## Going through crystals that contain silver to hit a chosen minimum direct gap

Which of these 11 crystals that contain silver has a minimum direct gap of 2.22 eV, within 0.09 eV? We find out by calculating minimum direct gap for one candidate after another with r2SCAN in the unnamed code.

For each candidate, the volume per atom is already known from earlier calculations, as shown in the table.

| candidate | volume per atom (Å³) |
|---|---|
| MgAg2GeTe4 (I-42m) | 32.0 |
| BaAgAs (P6_3/mmc) | 27.8 |
| TlCd2AgSe4 (I-42m) | 29.1 |
| AgSiBO4 (I-4) | 11.2 |
| AgSbS (Pnma) | 27.2 |
| AgHgAsTe3 (Cc) | 30.8 |
| KAg2Cl3 (Immm) | 24.1 |
| Ag2SO3 (P2_1/c) | 14.6 |
| Mg2InAgS4 (I-42m) | 23.6 |
| Al2Ag2SeS3 (C2) | 22.0 |
| Ag2GeTe3 (Cmc2_1) | 31.4 |

In crystals that contain silver, the trend from earlier results is that the minimum direct gap is mostly smaller where the volume per atom is larger. We'll let that guide the choice.

First up is TlCd2AgSe4: 0.17 eV. This is too low. A crystal with a smaller volume per atom is next. This is Ag2SO3, with a volume per atom of 14.6 Å³. It gives 2.57 eV. Too high. Next is Al2Ag2SeS3, whose volume per atom is larger at 22.0 Å³, and it gives 2.32 eV. The linear estimate from the last two results says volume per atom should be about 25.0 Å³. We take KAg2Cl3, with 24.1 Å³, the closest left, and get 2.25 eV. This one meets the target of 2.22 eV within the tolerance, which makes it the crystal we were after.